The task is to find, among 11 crystals of space group I4mm, one with a formation energy of -1.225 eV/atom within 0.100 eV/atom. Each candidate is calculated in turn with MACE-MPA-0 in MACE. From earlier calculations, the candidates have the mean nearest-neighbour distances shown in the table.

```
candidate,mean nearest-neighbour distance (Å)
Hf2VCN2,2.155
HfTi2CN2,2.100
HfTiPb2O6,2.072
ZrAlMoN3,2.093
CoPt3Si4,2.397
Sr3ZrHfO7,2.209
SrCdRuO4,2.094
MnFeNi,2.507
FeCoPt,2.558
TiNb2CN2,2.132
CaIrSi3,2.514
```

To choose the next candidate, use the trend seen earlier for crystals of space group I4mm: those with a larger mean nearest-neighbour distance mostly have a higher formation energy.

First comes FeCoPt. Its formation energy is -0.087 eV/atom. Too high. Next is CoPt3Si4, chosen for its smaller mean nearest-neighbour distance of 2.397 Å, and it gives -0.539 eV/atom. The straight line through the last two points meets the target at a mean nearest-neighbour distance near 2.153 Å. The candidate closest to this is Hf2VCN2 (2.155 Å): -1.272 eV/atom. Match found. The search is complete after three runs.